## Si7Ge2Sn7 (P3m1): pressure required for a given lattice parameter c

Objective: a lattice parameter c of 27.9943 Å ± 0.0200 Å for Si7Ge2Sn7 (P3m1), reached by adjusting the pressure. Method: PET-MAD-S 1.6, run in UPET. The available settings are limited to 0, 1, 2, 3 and 4 GPa, and no runs are possible in between.

The first run, at 0 GPa, gives 28.1235 Å.

The result so far is too high, and pressure usually shortens the lattice parameters. On that basis the search continues with 2 GPa, which returns 27.8802 Å.

A straight line through the two latest points meets the target near 1.1 GPa, so 1 GPa is chosen. Result: 27.9959 Å.

The search ends here, since the result is close enough to the target. Total: three runs.

For reference, the following table gives every run made so far, in chronological order.

| pressure (GPa) | c (Å) |
|---|---|
| 0 | 28.1235 |
| 2 | 27.8802 |
| 1 | 27.9959 |